For Ba2ZrTiO6 (Fm-3m), we search for the biaxial strain in the (001) plane that gives a strain normal to the plane of 1.98 % within 0.20 %. The calculations use rigid-ion Morse in LAMMPS 22 Jul 2025. The available settings are -2, -1, +1 and +2 %, and no others.

We start at -1 % and obtain 0.98 %.

So far the result is too low, and a crystal that is stretched in a plane usually gets thinner across it. The search therefore continues with -2 % and obtains 2.04 %.

The value falls within the tolerance, and the search concludes here.